**Search among crystals that contain niobium by longitudinal speed of sound**

A longitudinal speed of sound of 7.144 km/s, within 0.200 km/s, is the target for a search among 12 crystals that contain niobium. Each candidate is calculated in turn with PET-OMAD-S in UPET.

Listed below is the mean nearest-neighbour distance of every candidate, as known from earlier calculations.

| candidate | mean nearest-neighbour distance (Å) |
|---|---|
| TiNbWSi6 (P2) | 2.53 |
| ScNbSiGeTe8 (Cm) | 2.71 |
| Nb3Rh (Pm-3n) | 2.63 |
| Hf2Ta2NbC5 (Imm2) | 2.23 |
| Hf2NbCN2 (Imm2) | 2.22 |
| Hf5NbAl2C4 (P3m1) | 2.34 |
| NbAlRu2 (Heusler) | 2.65 |
| Ti2Ta2NbC5 (Imm2) | 2.17 |
| TaNbTe8 (P422) | 2.87 |
| Nb5Pt3Si8 (Pm) | 2.48 |
| TaNbWC3 (I4mm) | 2.18 |
| NbV2B6 (R-3m) | 1.93 |

Among crystals that contain niobium, a larger mean nearest-neighbour distance has mostly gone with a lower longitudinal speed of sound in earlier results. The choice of candidate is guided by this.

The first candidate is Nb3Rh, with a calculated longitudinal speed of sound of 5.431 km/s. A smaller mean nearest-neighbour distance is sought because the last value is too low. The candidate Hf5NbAl2C4 (2.34 Å) is taken and gives 5.380 km/s. A step away from the target is seen for Hf5NbAl2C4, against the rule of thumb. The mean nearest-neighbour distance is thus not all that matters. The search is resumed. As the last value lies below the target, Ti2Ta2NbC5, with a smaller mean nearest-neighbour distance of 2.17 Å, follows. It yields 7.082 km/s. The crystal sought is thereby found, and no further candidates are examined.